# Screening crystals that contain oxygen for mean nearest-neighbour distance

This section identifies which of 11 crystals that contain oxygen has a mean nearest-neighbour distance of 1.9879 Å, within 0.0200 Å. The mean nearest-neighbour distance is calculated for one candidate at a time with PET-OMAD-S+D3(BJ) in UPET 0.3.1. The mean atomic mass of each candidate is already known and is listed below.

```json
[
  {"candidate": "SrTiO3 (R-3)", "mean atomic mass (u)": 37},
  {"candidate": "SiO2 (Ima2)", "mean atomic mass (u)": 20},
  {"candidate": "MgZnO2 (P6_3mc)", "mean atomic mass (u)": 30},
  {"candidate": "BaZrO3 (cubic perovskite)", "mean atomic mass (u)": 55},
  {"candidate": "KNbO3 (P4mm)", "mean atomic mass (u)": 36},
  {"candidate": "ZnCdC2O6 (R-3)", "mean atomic mass (u)": 30},
  {"candidate": "HfGe3O8 (C2/m)", "mean atomic mass (u)": 44},
  {"candidate": "Zr3HfO8 (Pmm2)", "mean atomic mass (u)": 48},
  {"candidate": "CaGa4O7 (C2/c)", "mean atomic mass (u)": 36},
  {"candidate": "SnO2 (Fd-3m)", "mean atomic mass (u)": 50},
  {"candidate": "ZrTe2O8 (P-3m1)", "mean atomic mass (u)": 43}
]
```

Earlier calculations on crystals that contain oxygen indicate that mean atomic mass and mean nearest-neighbour distance mostly rise together: a higher mean atomic mass usually accompanies a larger mean nearest-neighbour distance. The candidates are chosen accordingly.

For the first candidate, SiO2, the calculation gives 1.6156 Å. A result below the target calls for a crystal with a higher mean atomic mass. The next candidate, SrTiO3 (37 u), gives 1.9886 Å. This crystal is therefore the one sought, and the search ends.